**Finding the pressure that gives SrSe (rock salt) a target band gap**

The goal is the pressure that brings the band gap of SrSe (rock salt) to 3.89 eV, within 0.02 eV. We calculate with PBE0 in PySCF. We take the crystal structures from relaxations carried out with PBEsol. The data set contains runs at 0, 2, 4 and 6 GPa only.

The first run, at 0 GPa, gives 4.14 eV.

A value that is too high at the outermost setting leaves only one direction open. The search therefore tries 4 GPa next and obtains 3.90 eV.

With this result inside the tolerance, the search is complete.